Sought: the uniaxial strain along z that gives BeTe (zinc blende) a shortest interatomic distance of 2.473 Å ± 0.001 Å. Method: r2SCAN. Program: the unnamed code. Calculations are available only at 0, +0.5, +1, +1.5, +2, +2.5 and +3 %.

An initial calculation at +1 % gives 2.458 Å. It is known that stretching a crystal usually moves its atoms apart. As the value so far is too low, the search continued with +2.5 %. The result was 2.470 Å. The straight line through the previous two results meets the target at roughly +2.87 %, so the next run is at +3 %, the closest setting available. It gives 2.474 Å. The deviation from the target 2.473 Å is within the tolerance, so the search stops here.